**Tuning the mean nearest-neighbour distance of InTlSeS (P4/mmm) through the pressure**

The target for InTlSeS (P4/mmm) is a mean nearest-neighbour distance of 2.909 Å, within 0.001 Å. The setting to find is the pressure, and PBE calculations in VASP 6.6.1 are used for it. Calculations can be done at 0, 0.5, 1 and 2 GPa and at no other setting.

The search begins at 0.5 GPa, with a result of 2.917 Å. So far the result is too high. We know that pressure usually brings the atoms closer together. That points to 2 GPa, which gives 2.894 Å. Drawing a straight line through the last two results gives roughly 1.02 GPa. The nearest setting we can use is 1 GPa, and it gives 2.909 Å. This meets the target, and we stop.